**Screening crystals of three elements by effective electron mass**

Among 13 crystals of three elements, the one with an effective electron mass of 0.47 mₑ, within 0.03 mₑ, is sought. The effective electron mass is calculated for one candidate at a time, with LDA in the unnamed code.

For each candidate, band gap has already been calculated. The results are given in the table.

| candidate | band gap (eV) |
|---|---|
| MgGeN2 (R3m) | 0.408 |
| SnPbO3 (cubic perovskite) | 1.673 |
| SiSn3C4 (P-43m) | 1.714 |
| LiScO2 (P6_3/mmc) | 3.871 |
| Si9Ge3N16 (P1) | 4.063 |
| ZnSnO2 (P4mm) | 1.451 |
| GaInN2 (P-3m1) | 0.608 |
| Ba3HfO5 (I4/mcm) | 2.672 |
| AlB3N4 (P-6m2) | 2.812 |
| Ga2BP3 (Cc) | 0.949 |
| SrSeS (Cc) | 0.754 |
| Be5CdO6 (Cm) | 2.472 |
| Li2SiO3 (Cmc2_1) | 5.449 |

It has been found for crystals of three elements that, where the band gap is larger, the effective electron mass is mostly larger as well. This guides the search. The first candidate is LiScO2. Its effective electron mass comes out as 0.59 mₑ. Too high a value is found. Next comes AlB3N4, whose band gap is smaller, at 2.812 eV. The result is 0.79 mₑ. The result for AlB3N4 moved away from the target. This goes against the rule of thumb. So the band gap is not all that counts. The search is continued. With the value above the target, a candidate with a smaller band gap is needed, and SrSeS (0.754 eV) gives 0.20 mₑ. A linear estimate points to a band gap of about 1.696 eV. Among the remaining crystals, SiSn3C4 is closest (1.714 eV). For it, 0.47 mₑ is found. The target of 0.47 mₑ is met by this crystal. The search stops here.